# Selecting a crystal by mean nearest-neighbour distance from crystals that contain tin

The task is to find, among 10 crystals that contain tin, one with a mean nearest-neighbour distance of 2.157 Å within 0.040 Å. Candidates are calculated one by one with MACE-MPA-0 in MACE.

The mean atomic mass of the candidates, known in advance, is listed below.

| candidate | mean atomic mass (u) |
|---|---|
| Sr3Hf2SnO9 (P-3m1) | 58.8 |
| Si5Ge5Sn2 (Pm) | 61.7 |
| SnPS3 (P2_1/c) | 49.2 |
| GeSnTe2 (Cm) | 111.6 |
| Si2Ge3SnPbC (Pm) | 76.5 |
| ZrSi2SnO8 (Pm) | 32.8 |
| KLaSnBiO6 (F-43m) | 60.2 |
| Sn2SeS (R-3m) | 87.1 |
| MgSnO3 (Cm) | 38.2 |
| Sr3CaHf2Sn2O12 (P-4) | 54.5 |

Among crystals that contain tin, a higher mean atomic mass has mostly gone with a larger mean nearest-neighbour distance in earlier results, and the search uses this as a guide. First comes Si2Ge3SnPbC. Its mean nearest-neighbour distance is 2.239 Å. Too high, so the search moves to a lower mean atomic mass. The choice is Si5Ge5Sn2, with 61.7 u, which gives 2.439 Å. For Si5Ge5Sn2, the result moved the wrong way. The mean atomic mass is therefore not the only guide. To lower the result, a crystal with a lower mean atomic mass is taken: MgSnO3 (38.2 u). Its result is 2.031 Å. A straight line through the last two results puts the target at a mean atomic mass of about 45.5 u. Of the crystals left, SnPS3 comes nearest (49.2 u) and gives 2.187 Å. This crystal meets the target of 2.157 Å within the tolerance and is the one that was looked for.